The task is to find the pressure at which TaB2 (P6/mmm) has a density of 12.35 g/cm³, give or take 0.02 g/cm³. We use MACE-MPA-0 in MACE and try one setting after another. Only 0, 2, 4 and 6 GPa are available as settings for the runs, and any answer must be chosen from among them.

Our first calculation, at 2 GPa, yields 12.26 g/cm³.

Since the result so far is too low and since pressure raises the density, the sensible next step is 6 GPa. Running it gives 12.46 g/cm³.

Using a straight line through the last two points, we estimate that the target lies at about 3.8 GPa. The run at 4 GPa, the nearest available setting, yields 12.36 g/cm³.

That result is close enough to the target, 12.35 g/cm³, and the search ends after three runs.